I want to know at what biaxial strain in the (0001) plane the volume per atom of Ga3InSe3S (P3m1) comes to 25.34 Å³, within 0.04 Å³, and I determine this from PBE+D3(BJ) calculations run in GPAW. My runs are limited to 0, +0.75, +1.5 and +2.25 %.

My first setting was 0 %, which gives 24.83 Å³.

The value so far is too low. Since stretching a crystal usually gives it more volume, I moved to +1.5 %, which gave 25.32 Å³.

That meets the target within tolerance. I ended the search after two runs.